The task is to find, among 12 crystals of space group P-4m2, a crystal with a band gap of 1.406 eV within 0.060 eV. We use AM05 in Quantum ESPRESSO and treat the candidates one by one. For each candidate, the volume per atom is already known from previous calculations. The table collects these values.

```
candidate,volume per atom (Å³)
GeSiC2,11.105
YNbO4,11.352
TiSiC2,11.651
GaInSb2,31.688
LaNbO4,12.449
Ga4As3P,22.069
MoSiC2,11.598
Li2HfCoP2,15.650
Cd2SeS,26.593
Al4As3P,22.278
In4As3P,27.661
GaInN2,13.317
```

The choice of the next candidate follows a trend seen in earlier results for crystals of space group P-4m2: a larger volume per atom mostly comes with a smaller band gap.

We take Ga4As3P first and obtain a band gap of 0.738 eV. The value lies below the target. We therefore choose GaInN2, with a smaller volume per atom of 13.317 Å³, and obtain 0.278 eV. Contrary to the rule of thumb, GaInN2 takes us further from the target. The volume per atom alone does not decide the outcome, and the search goes on. We are below the target and move to GeSiC2, whose volume per atom of 11.105 Å³ is smaller. This gives 1.379 eV. Here the result agrees with the target of 1.406 eV, which identifies this crystal as the one sought.